Search among crystals of space group P3m1 for a target minimum direct gap

The search concerns 12 crystals of space group P3m1, of which one with a minimum direct gap of 0.49 eV (within 0.10 eV) is wanted. Each minimum direct gap is calculated separately with PBE in Quantum ESPRESSO 7.5. The candidates are listed below together with their formation energy, taken from earlier calculations.

| candidate | formation energy (eV/atom) |
|---|---|
| HfSi7C8 | -0.179 |
| BaLiLaHf3O9 | -3.248 |
| Y3Sc2GaN6 | -1.433 |
| ZnBeS2 | -0.884 |
| AlGa2In3N6 | -0.251 |
| BaSrSnPbO6 | -1.752 |
| GePb2SeS2 | -0.425 |
| Al2Ga3In3N8 | -0.398 |
| MgZnSe2 | -0.962 |
| ScAlSb2 | -0.264 |
| YGaSb2 | -0.282 |
| Cs3SbAsCl9 | -1.424 |

For crystals of space group P3m1, a higher formation energy has mostly been found together with a smaller minimum direct gap. The next candidate is chosen on this basis.

A minimum direct gap of 0.29 eV is obtained for the first candidate, YGaSb2. The result falls short of the target, and a candidate with a lower formation energy is therefore chosen, namely GePb2SeS2 (-0.425 eV/atom). It yields 0.50 eV. The target value of 0.49 eV is reached with this crystal, after two runs in total.